# How the biaxial strain in the (10-10) plane controls the band gap of SiO2 (P6_222)

The task is to find the biaxial strain in the (10-10) plane that brings the band gap of SiO2 (P6_222) to 5.58 eV, within 0.01 eV. Each run is a calculation with PBEsol in Quantum ESPRESSO 7.5. The choice of setting is limited. A run can be made at -0.75, 0, +0.75 and +1.5 % only.

We begin at 0 %. The result is 5.56 eV.
The result lies too low. A single run cannot tell us the direction. A second run at +0.75 % gives 5.51 eV.
The result moved further from the target. The next setting, -0.75 %, lies on the other side. There the value is 5.58 eV.
The target is reached at -0.75 %, with 5.58 eV. In total, three runs were needed.